### Finding the biaxial strain in the (110) plane that sets the mean nearest-neighbour distance of LaYSc2O6 (I-42m)

We look for the biaxial strain in the (110) plane at which LaYSc2O6 (I-42m) has a mean nearest-neighbour distance of 2.1216 Å, within 0.0006 Å. The runs use PBEsol in VASP. The search is limited to 0, +0.5, +1 and +1.5 %. Runs at other settings are not possible.

Starting at 0 % yields 2.1171 Å. So far the result is too low. We know that stretching a crystal usually moves its atoms apart. This points to +0.5 %, which gives 2.1220 Å. The run at +0.5 % gives 2.1220 Å, which meets the target of 2.1216 Å. In all, two runs were needed.